We vary the pressure for LaPb3 (Cu3Au type). The goal is a lattice parameter a of 4.7893 Å, within 0.0100 Å. The calculations use PET-OMAD-S in UPET. The runs are limited to 0, 2, 4 and 8 GPa.

We begin with 0 GPa. This gives 4.9051 Å. The result so far is too high. We know that pressure usually shortens the lattice parameters. So the next run uses 4 GPa. It gives 4.7854 Å. The result agrees with 4.7893 Å within the tolerance. The search ends after two runs.